### Finding the share of Se replaced by Te that sets the volume per atom of InCuSeS (P1)

We wish to know the share of Se replaced by Te at which the volume per atom of InCuSeS (P1) comes to 23.89 Å³, give or take 0.10 Å³. Calculations with PBEsol, carried out in VASP 6.6.1, will settle the question. It should be borne in mind that the computations are limited to 0, 25, 50, 75 and 100 %.

Starting at 100 %, the result is 24.85 Å³. The opening run, at an extreme setting, gave too high a value. That leaves settings on a single side. Next is 50 %, with a result of 23.61 Å³. With the target bracketed by 50 % and 100 %, the next trial is at 75 %, which returns 24.23 Å³. The neighbouring settings 50 % and 75 % give results on either side of the target of 23.89 Å³, and neither is within the tolerance. Of the two, 50 % comes closer, with 23.61 Å³. If the result varied linearly between them, the target would be reached at about 61 %.